For Ti (hcp), which pressure gives a product of resistivity and mean free path of 11.64 ×10⁻¹⁶ Ω m², within 0.04 ×10⁻¹⁶ Ω m²? We answer this with calculations in the unnamed code, using r2SCAN. Runs are possible at 0, 3, 6, 9 and 12 GPa and at no other settings.

At 0 GPa, the starting point, the result is 12.08 ×10⁻¹⁶ Ω m².

With the first setting already at the limit of the range and its result too high, every remaining candidate lies on one side. Next in line is 6 GPa, with a result of 11.66 ×10⁻¹⁶ Ω m².

The value lies inside the tolerance, so the search finishes with two runs.